We have 12 crystals that contain caesium and want one whose band gap is 3.6 eV, give or take 0.2 eV. We calculate the band gap for one candidate after another with PBEsol in VASP.

From earlier calculations we already have the formation energy of each candidate, and we put them in a table.

```
candidate,structure,formation energy (eV/atom)
Cs3RbI3Cl,R-3m,-1.7248
Cs2AuAsCl6,Fm-3m,-1.1604
CsCrI3,P6_3/mmc,-0.9604
CsRbZrF6,P-3m1,-3.4303
Cs2CdCl4,I4/mmm,-1.6898
Cs2IF,P4/mbm,-2.1205
CsRbZrI3Br3,C2,-1.6181
Cs2NaFeF6,Fm-3m,-2.6211
CsGeF3,R3c,-2.4708
CsRbY2Cd2N4,P222,-0.2964
CsRbNaYCl6,F-43m,-2.1686
CsSnI2Br,Pmmm,-1.1580
```

If we look at earlier results for crystals that contain caesium, a higher formation energy mostly comes with a smaller band gap. We choose the next candidate with that in mind. We start with CsRbY2Cd2N4, and its band gap comes out at 0.3 eV. Too low. We move to a lower formation energy and take CsRbZrI3Br3, whose formation energy is -1.6181 eV/atom. It gives 1.8 eV. We take a linear estimate through the last two results: a formation energy of about -3.2041 eV/atom. The best match left is CsRbZrF6, at -3.4303 eV/atom, which gives 7.0 eV. The linear estimate from our last two results points to a formation energy of about -2.2454 eV/atom. We take CsRbNaYCl6, nearest at -2.1686 eV/atom, and get 5.1 eV. The result is above the target, so we go for a higher formation energy. With Cs3RbI3Cl, at -1.7248 eV/atom, we get 3.7 eV. That matches what we want, so this crystal is our answer.